The question is at which share of Cl replaced by I the effective hole mass of KCl (rock salt) reaches 0.98 mₑ, within 0.02 mₑ. I answer it with PBEsol calculations in Quantum ESPRESSO 7.5. I can run the calculations only at the following settings: 0, 25, 50, 75 and 100 %.

The first run, at 25 %, gives 1.21 mₑ. The result exceeds the target. To see which way to move, I make a second run at 50 %, which gives 1.03 mₑ. The last step went the right way, but not far enough. I go on to 100 % and obtain 0.97 mₑ. This is close enough to 0.98 mₑ, so no further run is needed.

The following table records each of the runs above, in the order in which they were made.

```
share replaced (%)  hole mass (mₑ)
25                            1.21
50                            1.03
100                           0.97
```